## Dependence of the mean nearest-neighbour distance of Mg3Zn3Se5S (Cm) on biaxial strain in the (001) plane

The biaxial strain in the (001) plane at which the mean nearest-neighbour distance of Mg3Zn3Se5S (Cm) reaches 2.5021 Å, within 0.0010 Å, is sought by calculations with PBE in VASP. Runs are restricted to 0, +0.75, +1.5 and +2.25 %.

A first run is made at 0 % and gives 2.4780 Å. The value obtained so far is too low. Since stretching a crystal usually moves its atoms apart, +0.75 % was run next, and 2.4859 Å was obtained. A straight-line estimate through the last two points gives about +2.29 %. The nearest available setting is +2.25 %, and it yields 2.5021 Å. This is within the tolerance, and the search ends after three runs.